Among 10 films that contain silicon, one with a density of states near the Fermi level of 0.217 states/eV per atom is sought. The tolerance is 0.020 states/eV per atom. Calculations use PBE in VASP and cover one candidate per run. Earlier calculations give the mean nearest-neighbour distance for every candidate. The table lists them.

```
candidate        crystal structure                    film  mean nearest-neighbour distance (Å)
Co2NiSi6(10-10)              P-3m1                  13.1 Å                                2.296
TiPtSi2(100)                Pmn2_1                   5.3 Å                                2.477
TiCoSi(100)                   Pnma                   9.2 Å                                2.341
Hf2TiNbSi4(100)                  –  7 Å, Nb at the surface                                2.501
TiWSi4(110)                   F222                   6.1 Å                                2.449
CoNiSiGe(010)               P2_1/m                   4.9 Å                                2.256
W2MoSi6(001)                  Immm                   4.8 Å                                2.557
TiIrSi2(010)                Pmc2_1                  14.0 Å                                2.412
TiVSi3Ge(100)                   C2                   6.2 Å                                2.503
WSiN2(11-20)                  P3m1                   5.8 Å                                1.837
```

Guide for the search: earlier results for films that contain silicon. In these, the density of states near the Fermi level is mostly higher where the mean nearest-neighbour distance is larger.

1. The search starts with TiWSi4(110). The calculated density of states near the Fermi level is 0.626 states/eV per atom.
2. Too high. The next pick is CoNiSiGe(010), whose mean nearest-neighbour distance is smaller, at 2.256 Å. It gives 0.621 states/eV per atom.
3. The last result is too high. A crystal with a smaller mean nearest-neighbour distance is next. This is WSiN2(11-20), with a mean nearest-neighbour distance of 1.837 Å. It gives 0.221 states/eV per atom.

This crystal matches the target of 0.217 states/eV per atom. The search is complete after three runs.